Which of 13 crystals of three elements has a volume per atom of 9.5 Å³ within 0.7 Å³? To answer this, the volume per atom was calculated candidate by candidate using PBEsol in VASP 6.6.1. The mean atomic mass of each candidate, known beforehand, is listed below.

| candidate | structure | mean atomic mass (u) |
|---|---|---|
| LaCrSe3 | R-3c | 86 |
| Cd2SeS | P-6m2 | 84 |
| Sb3AsSe3 | R3m | 97 |
| Mg6AgAu | P4/mmm | 56 |
| AgPd2Ru | Heusler | 105 |
| BaAlPt | P-6m2 | 120 |
| Mg2OsH6 | Fm-3m | 27 |
| MnFeP | P-62m | 47 |
| AlCuF4 | Cmmm | 28 |
| Li8SnO6 | P6_3cm | 18 |
| W2S3O3 | Cmmm | 64 |
| TiMoN2 | C2/m | 43 |
| AlIn5P6 | P-4m2 | 66 |

For crystals of three elements, earlier results indicate that the volume per atom tends to be larger when the mean atomic mass is higher. This was used to select the next candidate.

The calculation for Cd2SeS, taken first, yields 21.4 Å³. Too high. Moving to a lower mean atomic mass, the next candidate is AlCuF4 (28 u), which yields 12.0 Å³. Since the value exceeds the target, Li8SnO6 was taken next because of its lower mean atomic mass of 18 u. The result is 9.9 Å³. With this result within the tolerance, the search is complete. It required three runs.